## Finding the biaxial strain in the (001) plane that gives NiAu2O4 (I4_1/a) the wanted strain normal to the plane

To find the biaxial strain in the (001) plane that brings the strain normal to the plane of NiAu2O4 (I4_1/a) to −0.90 %, within a tolerance of 0.10 %, a sequence of PBE calculations was run with VASP. Because runs can be performed only at -1, -0.5, +0.5 and +1 %, the discussion that follows is confined to these settings.

At +0.5 %, the initial calculation yields −0.48 %.

The result so far was too high, and since a crystal that is stretched in a plane usually gets thinner across it, the next run used +1 %, which gave −0.95 %.

Since this meets the target of −0.90 % within the tolerance, the search ended here, having required two runs in all.

Exactly −0.90 % would, by interpolation between the runs, be attained near +0.947 %.